# Strain along [001] under uniaxial stress as a route to a target volume per atom in V2Co3Cu3 (C2/m)

Which strain along [001] under uniaxial stress gives V2Co3Cu3 (C2/m) a volume per atom of 11.044 Å³, within 0.009 Å³, is determined here by calculations with PBEsol in VASP. Runs could be performed at -4.5, -3, -1.5 and 0 % and at no other settings.

The first run, at 0 %, gives 11.062 Å³.

Here the value was too high, and stretching a crystal usually gives it more volume. The next setting chosen on that basis was −1.5 %, giving 11.019 Å³.

Between −1.5 % and 0 %, which are neighbours among the available settings, the target of 11.044 Å³ is crossed, yet both results miss the tolerance. Of these, 0 % comes closest at 11.062 Å³. Linear interpolation places the target near −0.6 %.